The question is at which biaxial strain in the (001) plane the in-plane stress of Si3Ge2 (C2/m) reaches 3.6 GPa, within 0.4 GPa. We answer it with r2SCAN calculations in VASP. Only -2, -1, +1 and +2 % are possible settings for a run here.

Run one, at -1 %: -2.0 GPa.

So far the result is too low. The physics helps here: more stretching needs more tensile stress. Following that, we run +1 % and obtain 1.8 GPa.

The linear estimate from the last two runs is about +1.9 %. The nearest setting we can use is +2 %: 3.5 GPa.

That lands within the tolerance around the target 3.6 GPa, and we stop.